The aim was to find, among 8 films with (10-10) faces, one whose electron affinity is 3.45 eV to within 0.09 eV, calculating candidates one after another with RPBE in SIESTA 5.4.2. We took structures that had already been relaxed with PBEsol. The band gap of every candidate is available from earlier calculations and is collected here.

```
candidate           crystal structure             film  band gap (eV)
SiC(10-10)                     P6_3mc  5.3 Å, H-capped            3.3
BN(10-10)                    wurtzite            6.6 Å            4.6
K2GeF6(10-10)                   P-3m1            9.7 Å            6.2
Ge(10-10)                         R-3  3.6 Å, H-capped            2.5
Sr4Se3S(10-10)                   R-3m            6.3 Å            1.4
AlGa3In2As6(10-10)               P31m           12.3 Å            1.3
Ga3As2P(10-10)                 P6_3mc           10.2 Å            1.1
MgS(10-10)                     P6_3mc            3.5 Å            3.9
```

For films with (10-10) faces, earlier results show a smaller electron affinity mostly where the band gap is larger, so this trend guides the search.

1. The search began with Sr4Se3S(10-10), with a result of 2.44 eV.
2. Since the result is too low, we chose Ga3As2P(10-10), whose band gap is smaller at 1.1 eV, and obtained 3.57 eV.
3. Too high, so a larger band gap was needed next. AlGa3In2As6(10-10), with a band gap of 1.3 eV, yields 3.49 eV.

The result falls within the tolerance, so this is the crystal the search was looking for.